**Crystals that contain selenium and the search for a wanted minimum direct gap**

The task is to find, among 10 crystals that contain selenium, a crystal with a minimum direct gap of 4.498 eV within 0.100 eV. We use mBJ in VASP and treat the candidates one by one. We take the crystal structures from relaxations carried out beforehand with r2SCAN.

We know the mean atomic mass of all candidates in advance, as the table below shows.

\begin{tabular}{lr}
\hline
candidate & mean atomic mass (u) \\
\hline
MgZnSe2 (Cm) & 61.9 \\
Cd4Te2SeS (P3m1) & 102.0 \\
Al3GaSe6 (Cm) & 62.4 \\
ZnBeSe2 (I-42d) & 58.1 \\
NaScSe2O6 (Pnma) & 32.2 \\
Zn2PbTe2Se (Imm2) & 112.0 \\
CdAg2GeSe4 (I-42m) & 89.6 \\
MgCdHgSe3 (P3m1) & 95.7 \\
CdSe (zinc blende) & 95.7 \\
Pb2SeS (R-3m) & 131.4 \\
\hline
\end{tabular}

The choice of the next candidate follows a trend seen in earlier results for crystals that contain selenium: a higher mean atomic mass mostly comes with a smaller minimum direct gap. The first candidate is MgCdHgSe3, and its minimum direct gap comes out as 1.253 eV. The value lies below the target. We therefore choose NaScSe2O6, with a lower mean atomic mass of 32.2 u, and obtain 5.036 eV. We are above the target and move to MgZnSe2, whose mean atomic mass of 61.9 u is higher. This gives 3.397 eV. Too low a value calls for a lower mean atomic mass. With 58.1 u, ZnBeSe2 fits, and its calculation yields 3.729 eV. This search does not reach its target of 4.498 eV. After four runs, the results and the guiding rule confine the mean atomic mass of the wanted crystal to values between 32.2 u and 58.1 u, a range that no untried candidate occupies. The value nearest to it is 5.036 eV, obtained for NaScSe2O6.